### Strain along [010] under uniaxial stress as a means of fixing the density of states near the Fermi level of ZrHfCo4Si4 (Cmmm)

The question is at which strain along [010] under uniaxial stress the density of states near the Fermi level of ZrHfCo4Si4 (Cmmm) comes to 0.55 states/eV per atom to within 0.01 states/eV per atom. It is answered by calculations with PBE in CP2K 2026.2. The protocol allows calculations at -3, -1.5, 0, +1.5 and +3 % and at no intermediate or further settings.

Starting at +1.5 %, the calculation yields 0.50 states/eV per atom. The value falls short of the target, and one run does not show which way to go, so 0 % is tried next. It gives 0.52 states/eV per atom. The change was in the right sense but too small. A run further along, at -1.5 %, yields 0.55 states/eV per atom. This is within the tolerance, and the search ends.

All calculations performed are summarised in the following table, in chronological order.

```
strain (%)  DOS within 0.2 eV of the Fermi level (states/eV per atom)
1.5                                                              0.50
0                                                                0.52
-1.5                                                             0.55
```